Finding the strain along [0001] under uniaxial stress that gives MgBe2N2 (P-3m1) a target minimum direct gap

The task is to find the strain along [0001] under uniaxial stress at which MgBe2N2 (P-3m1) has a minimum direct gap of 4.99 eV, to within 0.02 eV. The calculations use LDA in ABINIT. Keep in mind that the structures were not relaxed with the same method: the relaxation was done with PBEsol. Keep in mind that runs are possible only at -1, -0.5, 0, +0.5 and +1 %.

The starting run at 0 % comes out at 5.08 eV. Too high. With only one point we do not yet know which way to move, so we run at -0.5 % and get 5.17 eV. Drawing a straight line through the last two points, we expect the target at about +0.50 %. At +0.5 %, the nearest setting we can use, the result is 4.98 eV. At +0.5 % we get 4.98 eV, which meets the target of 4.99 eV. The search took three runs.

All the runs above appear in the table below, in the order in which they were performed.

```
strain (%),minimum direct gap (eV)
0,5.08
-0.5,5.17
0.5,4.98
```